**Adjustment of the biaxial strain in the (11-20) plane for a chosen density of Ca2PI (R-3m)**

This section determines the biaxial strain in the (11-20) plane at which Ca2PI (R-3m) has a density of 3.548 g/cm³, to within 0.008 g/cm³, using PBEsol calculations in VASP 6.6.1. I could run the calculations only at the following settings: -2.4, -1.6, -0.8 and 0 %.

I began at −2.4 %, which gave 3.573 g/cm³. The last result was too high, and because stretching a crystal usually lowers its density, the following run used −0.8 %. It returned 3.491 g/cm³. A straight line through the last two runs reaches the target at about −1.91 %. The nearest available setting is −1.6 %, and it gave 3.532 g/cm³. This search found no suitable setting. For the neighbouring settings −2.4 % and −1.6 %, the results lie on either side of 3.548 g/cm³, each outside the tolerance. I take −1.6 %, at 3.532 g/cm³, as the closest, and linear interpolation suggests about −1.91 %.